The question is which of 11 crystals that contain oxygen reaches a density of 5.018 g/cm³, to within 0.200 g/cm³. Each candidate is calculated in turn using PBE in VASP.

The candidates and their known mean atomic masses are listed in the table.

\begin{tabular}{lrr}
\hline
candidate & structure & mean atomic mass (u) \\
\hline
Ag3BO3 & R-3c & 54.63 \\
ZrSO & half-Heusler & 46.43 \\
BaCaSn2O6 & P4mm & 51.08 \\
VGaSb4O10 & Cm & 47.98 \\
Sr2ZrO4 & Pbam & 47.21 \\
Zn2CdO3 & I-4m2 & 48.53 \\
HfSi2GeO8 & P3 & 36.27 \\
TaNb3CO3 & R3m & 64.96 \\
TiWO4 & I-4m2 & 49.28 \\
KIO4 & I4\_1/a & 38.33 \\
Nb2IrWO8 & Cmm2 & 57.49 \\
\hline
\end{tabular}

For crystals that contain oxygen, earlier results show that a higher mean atomic mass mostly goes with a higher density, and the choice of candidates followed this trend.

The first candidate is TaNb3CO3, and its density comes out as 9.440 g/cm³. The result is above the target, so we choose a crystal with a lower mean atomic mass, namely ZrSO (46.43 u). It gives 4.792 g/cm³. The last two results give a linear estimate of about 47.33 u for the mean atomic mass. Among the candidates left, Sr2ZrO4 is closest with 47.21 u, and its result is 5.114 g/cm³. The result matches the target of 5.018 g/cm³ within the tolerance, so this crystal is the one sought.